# Screening crystals that contain indium for a given value of band gap

Among 10 crystals that contain indium, the aim is to find a crystal with a band gap of 2.134 eV, within 0.100 eV. The calculations use HSE06 in VASP and treat one candidate at a time. Structural relaxation had been done earlier, with r2SCAN. The mean atomic mass of each candidate is already known and is listed below.

| candidate | structure | mean atomic mass (u) |
|---|---|---|
| In2AsP | P2_13 | 83.88 |
| TaInSn2O6 | Fm-3m | 62.92 |
| In2Te | CdI2 type | 119.08 |
| ScGa2In3N6 | C2 | 51.08 |
| AlIn4As5 | Imm2 | 86.09 |
| ZrInAu | half-Heusler | 134.34 |
| Y2AlInN4 | P3m1 | 46.96 |
| LuTa2InO8 | P2 | 64.97 |
| AlIn7As8 | Pmm2 | 89.38 |
| AlGa6InN8 | Cm | 42.01 |

Since earlier results for crystals that contain indium show that those with a higher mean atomic mass mostly have a smaller band gap, the mean atomic mass of each candidate offered a guide to where its band gap would lie.

The first result is that of ScGa2In3N6: 1.954 eV.

The result is too low. Turning to a lower mean atomic mass, the next candidate is Y2AlInN4 (46.96 u), which gives 2.072 eV.

This crystal is the one that was looked for, and the search ends after two runs.